**Screening crystals of space group P-3m1 for a target formation energy**

Which of 9 crystals of space group P-3m1 reaches a formation energy of −0.377 eV/atom, within 0.070 eV/atom? We compute candidates one by one using PBEsol in the unnamed code.

The volumes per atom of the candidates come from earlier calculations and are listed below.

| candidate | volume per atom (Å³) |
|---|---|
| Zr3CN2 | 12.1 |
| Ti3MoSi2 | 14.5 |
| Ti3Cu2Mo | 14.4 |
| Sc2TiN3 | 10.4 |
| Ti3Al2Mo | 15.6 |
| Ba3Ti2TaO9 | 12.9 |
| Sc2HfN3 | 11.2 |
| HfCu2P2 | 14.8 |
| Sc2ZrN3 | 11.3 |

The choice follows a trend from earlier results: in crystals of space group P-3m1, the volume per atom and formation energy mostly rise together, so a larger volume per atom points to a higher formation energy.

We start with Sc2TiN3 and get −2.036 eV/atom.

The result lies below the target. Next is Ba3Ti2TaO9, whose volume per atom is larger (12.9 Å³), and it yields −3.190 eV/atom.

Ba3Ti2TaO9 breaks the expected trend and moves the value away from the target. We note that the volume per atom is not everything and continue. We need a higher value and turn to Ti3Al2Mo, with a larger volume per atom of 15.6 Å³. It returns −0.382 eV/atom.

The result meets the target of −0.377 eV/atom, so this crystal is the answer.